The question was which of 14 crystals of four elements has an effective electron mass of 0.38 mₑ, within 0.05 mₑ. We calculated the effective electron mass for one candidate at a time with PBE in CP2K. The structures used here had been relaxed beforehand with PBEsol.

Earlier calculations had given the band gap for every candidate, as shown in the following table.

| candidate | structure | band gap (eV) |
|---|---|---|
| Al3Ga2BN6 | P31m | 3.4 |
| Li2Ta2PbO7 | I4/mmm | 2.3 |
| NaTlPb2I6 | P4/mmm | 1.2 |
| Zn4Cd3Se3S4 | R3m | 0.8 |
| ScGaCu2O4 | C2/m | 1.3 |
| CaMgC2O6 | R-3 | 5.1 |
| LaSc2BiO6 | R3 | 3.0 |
| Zr2HfGeO8 | P-4m2 | 1.1 |
| BaCaZr2O6 | Pmm2 | 3.4 |
| Sc2InB2N5 | R-3m | 0.5 |
| ZrSi4GeN8 | Pm | 2.5 |
| RbInBrCl | P4mm | 2.6 |
| AlInCdO4 | R3m | 1.1 |
| Ti2SnPb3O9 | Cm | 2.1 |

Earlier results for crystals of four elements showed that those with a larger band gap mostly have a larger effective electron mass. This guided the choice of candidates.

1. We started with Ti2SnPb3O9, which gave 1.30 mₑ.
2. The value was above the target. We moved to a smaller band gap and took Sc2InB2N5 (0.5 eV), which gave 0.36 mₑ.

This was the crystal we were looking for, so the search ended after two runs.